### Searching crystals that contain aluminium for a given band gap

The candidates are 12 crystals that contain aluminium. The goal is a band gap of 1.452 eV, within 0.200 eV. Each candidate is calculated separately with r2SCAN+rVV10 in VASP. The crystal structures were relaxed beforehand with r2SCAN. The table below gives the known mean atomic mass of each candidate.

\begin{tabular}{lrr}
\hline
candidate & structure & mean atomic mass (u) \\
\hline
AlGa3O6 & R3 & 33 \\
Al2Ga3N5 & R3m & 33 \\
LiAlO2 & I4\_1/amd & 16 \\
AlGaO3 & R3c & 29 \\
Hf3TiAl2C2 & P3m1 & 83 \\
Ta3AlC2 & P6\_3/mmc & 99 \\
Al2CoRh & P4/mmm & 54 \\
Y3Sc3AlN7 & Cm & 38 \\
ScAl3 & Cu3Au type & 31 \\
NbAlRu2 & P4/mmm & 81 \\
ZnAl4CdSe8 & C2 & 66 \\
Ti2AlW2C3 & P3m1 & 66 \\
\hline
\end{tabular}

For crystals that contain aluminium, earlier results show a trend. Where the mean atomic mass is higher, the band gap is mostly smaller. The choice of candidates follows this trend.

ScAl3 is calculated first. It gives 0.000 eV. The value falls short of the target. A crystal with a lower mean atomic mass is chosen next: LiAlO2, at 16 u. It gives 7.160 eV. The linear estimate through the last two points is a mean atomic mass of about 28 u. No remaining candidate matches it exactly. AlGaO3 is nearest, at 29 u, and gives 4.768 eV. The search ends without a match. The results so far and the search rule place the wanted mean atomic mass between 29 u and 31 u. None of the untried candidates has a value in that range. The closest result was for ScAl3, with 0.000 eV.